For CaSn2PbO6 (P4/mmm), the pressure is adjusted until the volume per atom comes to 13.0 Å³, within 0.1 Å³. The volume per atom is calculated with PET-OMat-S in UPET 0.3.1. Runs are available only at 0, 5, 10, 15 and 20 GPa.

Run one is at 0 GPa and gives 13.8 Å³.

The last result was too high. The next setting was chosen on the side indicated by a known effect. That effect is that pressure lowers the volume per atom. With 5 GPa, the value is 13.3 Å³.

A linear estimate from the last two runs puts the target near 8.0 GPa. The closest setting is 10 GPa, which gives 13.0 Å³.

The search finished after three runs. The last result is within the tolerance.